The task was to find a crystal with a density of 10.544 g/cm³, within 0.300 g/cm³, among 11 crystals of two elements. Calculations used PBE in the unnamed plane-wave code, one crystal after another. The mean atomic mass was already known for every candidate. It is listed below.

```
candidate         mean atomic mass (u)
SiB5 (P-6m2)                        14
Ga3P (R-3m)                         60
Rh3Os5 (Fmm2)                      157
PtSe3 (P6_3/mmc)                   108
PbO2 (P4_2/nmc)                     80
PtAs2 (Pa-3)                       115
Ca4B3 (P4mm)                        28
TaAs (P4/mmm)                      128
SnSe2 (P6mm)                        92
InP (P6_3/mmc)                      73
EuH4 (P6/mmm)                       31
```

Earlier results for crystals of two elements showed a pattern. Those with a higher mean atomic mass mostly had a higher density. This guided the choice.

A first calculation on InP gave a density of 5.590 g/cm³. Below the target. A crystal with a higher mean atomic mass was needed. We took PtAs2 (115 u), which gave 10.307 g/cm³. That was within the tolerance, so this crystal was the one sought. No more crystals were tried.